Using PBEsol in VASP 6.6.1, we look for the biaxial strain in its plane that brings the minimum optical phonon frequency of Al2BN3 (single layer) to 97 cm⁻¹, with a tolerance of 6 cm⁻¹. The available settings are limited to -2, -1, 0, +1 and +2 %.

We start at +2 % and get 217 cm⁻¹. The value from the first run, made at one end of the range of settings, is too high. The remaining candidates all lie on one side of it. Taking +1 % next, we get 207 cm⁻¹. We are heading in the right direction, just not far enough yet. At 0 % the result is 194 cm⁻¹. The last step went the right way but not far enough, so we go on to -1 %. It gives 158 cm⁻¹. A linear estimate from the last two runs points to about -2.7 %. The nearest setting we can use is -2 %, and it gives 99 cm⁻¹. That is within the tolerance, so the search ends here.